At which biaxial strain in the (110) plane does the density of InBi (zinc blende) come to 6.92 g/cm³, within 0.01 g/cm³? We settle this by calculations with PBEsol in GPAW. Calculations are available only at the following settings: 0, +1, +2 and +3 %.

Starting at +2 %, the result is 7.00 g/cm³.

With the result too high, we can rely on a simple physical fact: stretching a crystal usually lowers its density. The setting that this suggests next is +3 %, and it gives 6.91 g/cm³.

With 6.91 g/cm³ at +3 %, the target of 6.92 g/cm³ is met, and the search ends after two runs.

An interpolation between the runs places the exact value of 6.92 g/cm³ at roughly +2.89 %.